The task is to find the pressure at which MgO (rock salt) has a minimum direct gap of 7.41 eV, give or take 0.02 eV. We use G0W0@PBEsol in VASP 6.6.1 and try one setting after another. For these calculations we started from crystal structures that had been relaxed with PBEsol. Only 0, 1.5, 3 and 4.5 GPa are available as settings for the runs, and any answer must be chosen from among them.

We begin with a first run at 0 GPa, which gives 7.18 eV.

Since the first run sat at the edge of the available settings and its value was too low, all remaining candidates lie on one side. Of these, 1.5 GPa comes next, and it gives 7.30 eV.

From a linear estimate based on the latest two runs, the target should be reached at about 2.9 GPa. We choose 3 GPa as the nearest setting and obtain 7.40 eV.

This is close enough to 7.41 eV to count as a match, so no further runs are needed. In total we made three runs.